Here we search 12 sheets that contain tellurium for one with a density of states near the Fermi level of 0.16 states/eV per atom, accepting a deviation of 0.01 states/eV per atom. The calculations, made one candidate at a time, use r2SCAN+D3(BJ) in GPAW.

The following table gives the mean nearest-neighbour distance for every candidate. These values were obtained in earlier calculations.

```json
[
  {"candidate": "HfTiTe2Se2", "form": "2 layers", "mean nearest-neighbour distance (Å)": 2.655},
  {"candidate": "CuTe", "form": "single layer", "mean nearest-neighbour distance (Å)": 2.585},
  {"candidate": "As2TeC2", "form": "single layer", "mean nearest-neighbour distance (Å)": 2.076},
  {"candidate": "SnTeS", "form": "3 layers", "mean nearest-neighbour distance (Å)": 2.724},
  {"candidate": "WMoTe4", "form": "2 layers", "mean nearest-neighbour distance (Å)": 2.733},
  {"candidate": "GeTeSe", "form": "2 layers", "mean nearest-neighbour distance (Å)": 2.645},
  {"candidate": "HfTe2", "form": "3 layers", "mean nearest-neighbour distance (Å)": 2.880},
  {"candidate": "Ti2PTe2", "form": "turned 180°, Te over Te", "mean nearest-neighbour distance (Å)": 2.591},
  {"candidate": "NbRhTe2Se2", "form": "2 layers", "mean nearest-neighbour distance (Å)": 2.577},
  {"candidate": "PdPtTeS", "form": "2 layers", "mean nearest-neighbour distance (Å)": 2.464},
  {"candidate": "CdSnTeSe", "form": "2 layers", "mean nearest-neighbour distance (Å)": 2.754},
  {"candidate": "NbWTe2S2", "form": "single layer", "mean nearest-neighbour distance (Å)": 2.523}
]
```

To choose among the candidates, we can draw on earlier results for sheets that contain tellurium. In these, crystals with a larger mean nearest-neighbour distance mostly have a lower density of states near the Fermi level. A first calculation is made for CdSnTeSe. The result is 0.14 states/eV per atom. Because this is too low, the next run is for WMoTe4, a crystal with a smaller mean nearest-neighbour distance (2.733 Å). It yields 0.16 states/eV per atom. With this result we have found the crystal we were looking for, and no further candidates need to be examined.